This workflow looks for the biaxial strain in the (0001) plane that brings the volume per atom of WMoN2 (P-3m1) to 10.253 Å³, allowing a deviation of 0.020 Å³, and answers the question with PBEsol calculations in SIESTA. Runs are possible only at the following settings: 0, +0.8, +1.6 and +2.4 %.

The search begins at 0 %, where the calculation gives 9.933 Å³. It is known that stretching a crystal usually gives it more volume. With the value so far too low, the workflow continues on the side this indicates and calculates +1.6 %, which yields 10.151 Å³. From the last two points, a linear estimate places the target at roughly +2.35 %. The run at +2.4 %, the closest setting on offer, returns 10.267 Å³. The target is met at +2.4 %, with 10.267 Å³, and the workflow finishes after three runs.